A crystal with a set elastic constant C12, chosen from crystals of space group I4/m

Which of 11 crystals of space group I4/m has an elastic constant C12 of 105 GPa, within 5 GPa? The elastic constant C12 is calculated with SevenNet-0 in SevenNet, one candidate at a time. The following table lists the formation energy of each candidate, taken from earlier calculations.

| candidate | formation energy (eV/atom) |
|---|---|
| Cd4HgO5 | −0.87 |
| Sr2LiRuO6 | −1.91 |
| FeNi2Pt12 | −0.03 |
| Ni2CuPt12 | −0.04 |
| Na4PtO4 | −1.19 |
| CrNi4 | −0.07 |
| Ni2Pt12Ru | 0.00 |
| Zr4HfSe10 | −1.18 |
| Sr2CuTeO6 | −1.84 |
| HfTi4N4 | −1.66 |
| TaPt4 | −0.60 |

The search is guided by earlier results for crystals of space group I4/m, in which those with a higher formation energy mostly also have a higher elastic constant C12.

1. For the first candidate, FeNi2Pt12, the calculated elastic constant C12 is 184 GPa.
2. With the value too high, a candidate with a lower formation energy follows. Cd4HgO5, whose formation energy is −0.87 eV/atom, gives 103 GPa.

This is the crystal sought, since its result meets the target of 105 GPa.